The aim is to identify, among 9 crystals of space group I-4, one with an effective electron mass of 0.332 mₑ (within 0.050 mₑ), calculating candidates one after another with PBEsol in VASP. From earlier calculations, the minimum direct gap is already known for every candidate. These values are collected below.

| candidate | minimum direct gap (eV) |
|---|---|
| ZnAgAsO4 | 1.2 |
| ScAlIn2N4 | 1.9 |
| ZrHfTiSiO8 | 3.4 |
| GaInHgTe4 | 0.6 |
| LaScAlInO6 | 1.9 |
| Hf2TaAlO8 | 3.7 |
| CsLaAu4O8 | 1.5 |
| ScCdSbS4 | 1.4 |
| Cd2SiSnP4 | 1.2 |

Among crystals of space group I-4, a larger minimum direct gap has mostly gone with a larger effective electron mass in earlier results, and the choice of candidates follows this trend. For CsLaAu4O8, the first candidate, the result is 1.435 mₑ. As the value is above the target, GaInHgTe4 is chosen next for its smaller minimum direct gap of 0.6 eV, and it gives 0.063 mₑ. Below target. Next is ZnAgAsO4, chosen for its larger minimum direct gap (1.2 eV), with the result 0.327 mₑ. Hence this crystal is the one being looked for, and no further candidates need to be examined.